## Memo: pressure needed to reach a target density for Ge6TeSe5 (C2/m)

The task is to locate the pressure at which Ge6TeSe5 (C2/m) reaches a density of 5.707 g/cm³, with a tolerance of 0.010 g/cm³. Calculations were done with WC in SIESTA. Only the following settings can be checked: 0, 0.5, 1 and 2 GPa.

At 0 GPa, the starting point, the result is 5.686 g/cm³. At this stage the value is too low. Given that pressure raises the density, 0.5 GPa is the setting to try. It returns 5.743 g/cm³. No available setting meets the target. Neighbours 0 GPa and 0.5 GPa bracket 5.707 g/cm³, yet both miss the tolerance. Closest: 0 GPa, at 5.686 g/cm³. Linear interpolation puts the target at about 0.18 GPa.